A prescribed volume per atom for Ta (bcc) and the pressure required to reach it

For Ta (bcc), the pressure is sought at which the volume per atom amounts to 17.342 Å³, with a tolerance of 0.020 Å³. Calculations with PBEsol in GPAW 26.7.0 serve to find it. The settings open to calculation are restricted to 0, 1.5, 3 and 4.5 GPa.

The first run, at 0 GPa, gives 17.699 Å³. Because the current result is too high and pressure lowers the volume per atom, the search proceeds to 1.5 GPa. The value found there is 17.576 Å³. A straight line through the last two runs reaches the target at about 4.4 GPa. The nearest available setting is 4.5 GPa, which gives 17.341 Å³. With this result the target of 17.342 Å³ is reached within the tolerance, and the search is ended.